**Matching a target shear modulus within a set of crystals of space group C2**

Which of 12 crystals of space group C2 has a shear modulus of 55 GPa, to within 2 GPa? To answer this, the shear modulus is calculated candidate by candidate with PBE+D3(BJ), using VASP 6.6.1. Earlier calculations provide the volume per atom for every candidate, and these values are collected in the table below.

```json
[
  {"candidate": "BiSbBr6", "volume per atom (Å³)": 34.7},
  {"candidate": "Hg3SeS2", "volume per atom (Å³)": 24.5},
  {"candidate": "Se5S", "volume per atom (Å³)": 24.2},
  {"candidate": "CuAuO4F2", "volume per atom (Å³)": 13.3},
  {"candidate": "AlGaCl6", "volume per atom (Å³)": 22.8},
  {"candidate": "Te2S", "volume per atom (Å³)": 27.6},
  {"candidate": "TiCdCl6", "volume per atom (Å³)": 25.5},
  {"candidate": "AlPTe2S2", "volume per atom (Å³)": 28.5},
  {"candidate": "TeSe11", "volume per atom (Å³)": 25.0},
  {"candidate": "SeS2", "volume per atom (Å³)": 23.7},
  {"candidate": "SiGe3C2O4", "volume per atom (Å³)": 11.8},
  {"candidate": "Si3GeC2O4", "volume per atom (Å³)": 11.1}
]
```

Earlier results for crystals of space group C2 show that those with a larger volume per atom mostly have a lower shear modulus, and this guides the choice of the next candidate. The search starts with TiCdCl6, whose shear modulus is calculated to be 6 GPa. Because the last result is too low, we move to SiGe3C2O4, whose volume per atom of 11.8 Å³ is smaller. The calculation yields 54 GPa. That agrees with the target of 55 GPa closely enough, so this is the crystal in question, and the search stops.